## Sr2MgWO6 (I4/m): adjusting the biaxial strain in the (001) plane to set the density

The question is at which biaxial strain in the (001) plane the density of Sr2MgWO6 (I4/m) reaches 6.34 g/cm³, within 0.01 g/cm³. I answered it with PBE calculations in VASP. We can run the calculations at -3.6, -2.4, -1.2 and 0 % and at no other setting.

I started at 0 %, which gives 6.25 g/cm³.

So far the value is too low. The next setting follows from the fact that stretching a crystal usually lowers its density, which points to -1.2 %. Its result is 6.34 g/cm³.

With this result inside the tolerance, the search is complete after two runs.